# Finding the biaxial strain in the (010) plane that gives WSiGeO6 (P2) a target in-plane stress

We ask at which biaxial strain in the (010) plane the in-plane stress of WSiGeO6 (P2) reaches −0.662 GPa, within 0.100 GPa. We answer this with rev-vdW-DF2 calculations in VASP. Calculations are available only at -1.6, -0.8, +0.8 and +1.6 %.

We begin with +0.8 %, which gives 0.685 GPa.

The result to date is too high. The next step follows from the fact that more stretching needs more tensile stress. Setting −1.6 % gives −1.491 GPa.

Fitting a straight line to the last two points gives roughly −0.69 %. The nearest setting we can use is −0.8 %. It returns −0.724 GPa.

With this result inside the tolerance, the search stops.